Calculations with r2SCAN in VASP 6.6.1 determine the ionisation energy of 11 films with (010) faces, one at a time, until one comes to 5.29 eV, within 0.10 eV. Before these calculations, all structures had been relaxed with PBEsol.

Earlier calculations provide the band gap of all candidates. They are listed here.

```
candidate       crystal structure                    film  band gap (eV)
Al3InN4(010)                   Cm                   8.0 Å          2.045
Ga2HgSe2(010)                C2/m                   5.6 Å          0.993
SiO2(010)                  Pna2_1                  10.6 Å          4.338
Sn2TeS(010)                    Cm                   6.4 Å          0.211
Pb3TeSe2(010)              P2_1/m                   4.4 Å          1.653
Al2GaAsP2(010)               Imm2                  11.7 Å          1.315
CdHg2Te2S(010)                  –  14 Å, S at the surface          0.424
LaSi(010)                    Pnma                   4.0 Å          0.411
PtGeO3(010)                    Cc                  17.6 Å          0.662
KClO3(010)                      –  11 Å, O at the surface          5.662
Au2S3(010)                   Fdd2                  10.6 Å          0.454
```

Earlier results for films with (010) faces show that those with a larger band gap mostly have a higher ionisation energy. This trend guided the choice of candidates.

The search starts with PtGeO3(010), which gives 5.94 eV.

The target lies below this value, so Sn2TeS(010), at a smaller band gap of 0.211 eV, is calculated next: 4.32 eV.

By a straight line through the two latest results, the target lies near a band gap of 0.481 eV. The nearest remaining candidate is Au2S3(010), with 0.454 eV, which gives 5.36 eV.

The search ends with this crystal, which meets the target of 5.29 eV after three runs.